**How I picked one of the crystals of space group Pc that contain oxygen for its band gap**

To find which of 13 crystals of space group Pc that contain oxygen reaches a band gap of 1.808 eV (within 0.200 eV), I ran r2SCAN in GPAW 26.7.0 on one candidate after another. Here are the candidates with their known mean atomic mass:

```
candidate	mean atomic mass (u)
ZrTiO4	34
LuTaO4	70
ZnAg2SiO4	47
SiGeO4	27
Sc3InO6	35
HfVO4	49
Na2MgSiO4	20
MgZn3O4	36
ScTaO4	48
ScIn3O6	49
Na2ZnSiO4	25
HfWO4	71
WMoO6	47
```

Earlier results for crystals of space group Pc that contain oxygen suggest that the band gap is mostly smaller when the mean atomic mass is higher. That guided my choice.

For Na2MgSiO4, my first candidate, the band gap is 4.534 eV. With the value too high, the next candidate is ZnAg2SiO4, with a higher mean atomic mass (47 u). It yields 1.030 eV. A linear estimate from the last two results gives a mean atomic mass of roughly 41 u, so I went with MgZn3O4 (36 u), the closest left, and got 1.863 eV. This is the one, and the search ends here.